Finding the pressure that gives HfTiPb2O6 (Amm2) a chosen lattice parameter b

For HfTiPb2O6 (Amm2), a lattice parameter b of 8.0022 Å is targeted, with a tolerance of 0.0030 Å. The pressure is varied, and each setting is calculated with PBE in CP2K. Only the settings 0, 1.5, 3 and 6 GPa are accessible in the calculations.

A first calculation is made at 0 GPa. It yields 8.0506 Å.

The last result was too high. The correction follows from the fact that pressure usually shortens the lattice parameters. The next run was made at 3 GPa. This gave 8.0351 Å.

The change was in the right direction but insufficient. The search continues at 6 GPa, which yields 8.0003 Å.

The target was 8.0022 Å, and this result lies within the tolerance. The search therefore ends.

The table below lists every run described above, in the order in which it was made.

| pressure (GPa) | b (Å) |
|---|---|
| 0 | 8.0506 |
| 3 | 8.0351 |
| 6 | 8.0003 |